There are 15 candidates, all of them crystals of space group C2 that contain oxygen. We want one with a shear modulus of 24.0 GPa, accurate to 2.0 GPa. The calculations use SevenNet-0, run in SevenNet. Earlier calculations provide one number per candidate, the volume per atom. The table shows them.

| candidate | volume per atom (Å³) |
|---|---|
| CdSi2PbO7 | 13.06 |
| Si4GeSnO12 | 14.31 |
| SnC2O6 | 10.42 |
| LaYTa2O8 | 13.37 |
| La3YTe4O4 | 23.27 |
| TiGe2O6 | 16.36 |
| CdSi2SnO7 | 12.40 |
| SiGeSn2O8 | 17.65 |
| Sc2TaNbO8 | 11.44 |
| MgZn3Cd2O6 | 13.82 |
| Si2GeSnO8 | 16.31 |
| CdSi2GeO7 | 11.26 |
| Y4TaNb2SbO16 | 12.72 |
| Al2BBiO6 | 12.21 |
| TaNbAg2O6 | 16.77 |

For crystals of space group C2 that contain oxygen, earlier results link the volume per atom to the shear modulus. A larger volume per atom mostly comes with a lower shear modulus. The search follows this trend. A first calculation for Sc2TaNbO8 yields a shear modulus of 52.2 GPa. That value is too high. A larger volume per atom should help, so we try TaNbAg2O6 (16.77 Å³). The result is 15.7 GPa. We draw a straight line through the last two results. It reaches the target near a volume per atom of 15.56 Å³. The closest candidate left is Si2GeSnO8 (16.31 Å³), which gives 23.8 GPa. The value matches the target within the tolerance. This crystal is the one sought, found after three runs.